For NaBr (rock salt), we want to find the share of Na replaced by Rb at which the mean nearest-neighbour distance comes to 3.030 Å, within 0.030 Å. We answer this with calculations using PET-OMAD-S in UPET. To answer this, we work with a short list of settings: 0, 25, 50, 75 and 100 %. No other settings can be used for the runs.

To start, we run the calculation at 25 %. It gives 3.137 Å. We are too high so far. A single run does not show which way to go, so a second run at 75 % is needed. It gives 3.345 Å. Moving that way took us further from the target. We therefore go to the other side, to 0 %. The result is 2.967 Å. The search ends without a matching setting. The target of 3.030 Å lies between the results for 0 % and 25 %, which are neighbouring settings, but neither result is within the tolerance. The closer of the two is 0 %, with 2.967 Å. A straight line between the two results would reach the target at about 9 %.